# Strain along [001] under uniaxial stress as a means to set the minimum direct gap of SiO2 (C222_1)

Using GPAW with LDA, we search for the strain along [001] under uniaxial stress that brings the minimum direct gap of SiO2 (C222_1) to 6.327 eV within 0.004 eV. Geometries come from an earlier relaxation with r2SCAN. Calculations are available only at 0, +1, +2 and +3 %.

At 0 %, the result is 6.299 eV. The first run, at an extreme setting, gave a value too low, so only settings on one side remain. +2 % is next and gives 6.356 eV. The linear estimate is about +1.0 %. Its nearest available setting, +1 %, returns 6.326 eV. The result lies within tolerance, so the search stops after three runs.